Calculations with SevenNet-0 in SevenNet 0.13.0 locate the share of Bi replaced by Sb that brings the density of Sn2Bi2O7 (Fd-3m) to 8.23 g/cm³, within 0.08 g/cm³. The runs are restricted to 0, 25, 50, 75 and 100 %.

A first calculation at 25 % yields 7.84 g/cm³.

As the value is too low and the trend unknown, a second run at 0 % yields 8.23 g/cm³.

As this lies within the tolerance, no further runs are needed. The search took two runs.